**Finding a desired band gap among crystals that contain sulfur**

This search covers 11 crystals that contain sulfur. We seek a band gap of 2.9 eV within 0.1 eV. Each candidate is calculated in turn with PBEsol in VASP.

Below, each candidate appears with its known mean atomic mass.

```json
[
  {"candidate": "Zr3S2", "structure": "R32", "mean atomic mass (u)": 68},
  {"candidate": "CdS", "structure": "wurtzite", "mean atomic mass (u)": 72},
  {"candidate": "GeS", "structure": "Pnma", "mean atomic mass (u)": 52},
  {"candidate": "Mg7ZnS8", "structure": "P1", "mean atomic mass (u)": 31},
  {"candidate": "ZnS", "structure": "Pnma", "mean atomic mass (u)": 49},
  {"candidate": "LaS", "structure": "rock salt", "mean atomic mass (u)": 85},
  {"candidate": "ZrS", "structure": "rock salt", "mean atomic mass (u)": 62},
  {"candidate": "Pd2TeS", "structure": "P-6m2", "mean atomic mass (u)": 93},
  {"candidate": "MoS", "structure": "zinc blende", "mean atomic mass (u)": 64},
  {"candidate": "Mg2BeS3", "structure": "Cm", "mean atomic mass (u)": 26},
  {"candidate": "Mg2SO", "structure": "P3m1", "mean atomic mass (u)": 24}
]
```

This trend holds for crystals that contain sulfur in earlier results: a higher mean atomic mass mostly means a smaller band gap. It guides the next choice. For LaS, the first candidate, the band gap is 0.0 eV. Below the target, the search moves to a lower mean atomic mass and takes Mg7ZnS8 (31 u). This gives 3.5 eV. Too high, so a crystal with a higher mean atomic mass is tried: ZnS, at 49 u, which gives 2.2 eV. The search ended without a match. The results so far and the search rule place the wanted mean atomic mass between 31 u and 49 u. No untried candidate falls in that range. The closest result was that of Mg7ZnS8, at 3.5 eV.